# Pressure required for a given density of Hf2Ti2C3N (R3m)

For Hf2Ti2C3N (R3m), the pressure is varied until the calculated density equals 9.402 g/cm³ within 0.020 g/cm³. All runs use PBE in VASP. Calculations are available only at the following settings: 0, 3, 6 and 12 GPa.

The starting point is 0 GPa. The result there is 9.282 g/cm³.

At this stage the result is too low. It is known that pressure raises the density. The search therefore moves to 3 GPa, where the value is 9.394 g/cm³.

This satisfies the tolerance, and the search is concluded.